Finding the biaxial strain in the (001) plane that gives GaInAs2 (P-4m2) the wanted density

For GaInAs2 (P-4m2), we search for the biaxial strain in the (001) plane that gives a density of 5.349 g/cm³, within 0.007 g/cm³. Each run uses r2SCAN in VASP 6.6.1. The workflow accepts only -0.8, 0, +0.8 and +1.6 % as settings, so the answer has to come from this list.

Starting at 0 %, we obtain 5.436 g/cm³.

So far the result is too high. We know that stretching a crystal usually lowers its density, so the next run uses +0.8 % and gives 5.392 g/cm³.

A straight line through the last two runs reaches the target at about +1.58 %. The nearest available setting is +1.6 %, which gives 5.348 g/cm³.

With this result inside the tolerance, the search is complete.